**Search over biaxial strain in the (001) plane for a wanted density of states near the Fermi level of VGa (Cmcm)**

What biaxial strain in the (001) plane brings the density of states near the Fermi level of VGa (Cmcm) to 0.564 states/eV per atom, within 0.006 states/eV per atom? This was settled by calculations with LDA, using SIESTA 5.4.2. Only -1.5, -0.75, 0, +0.75 and +1.5 % are available as settings for these runs.

A value of 0.549 states/eV per atom was obtained from the first run, at 0 %. Too low a value was obtained, and one run does not show which way to go. A second run at +0.75 % gave 0.580 states/eV per atom. No setting was found that meets the tolerance. The target of 0.564 states/eV per atom lies between the results for the neighbouring settings 0 % and +0.75 %, but neither is close enough. The closest is 0 %, with 0.549 states/eV per atom. A straight line between the two results reaches the target at about +0.36 %.